**Adjusting strain along the line at right angles to a shortest lattice vector under uniaxial stress to reach a chosen band gap in WMoS4 (single layer)**

The question was at which strain along the line at right angles to a shortest lattice vector under uniaxial stress the band gap of WMoS4 (single layer) came to 1.45 eV, within 0.02 eV. This was answered by GFN1-xTB calculations in tblite. Runs were possible only at 0, +1.5, +3 and +4.5 %.

Run 1 was made at +4.5 % and gave 1.33 eV.

The result of the first run, made at an end of the range of settings, was too low. That left only the settings on one side. +1.5 % was tried next and gave 1.57 eV.

Fitting a straight line to the last two runs gave about +3.0 %. The closest setting on hand, +3 %, was run next and gave 1.45 eV.

This result was close enough to the target of 1.45 eV, within the tolerance, and the search was finished.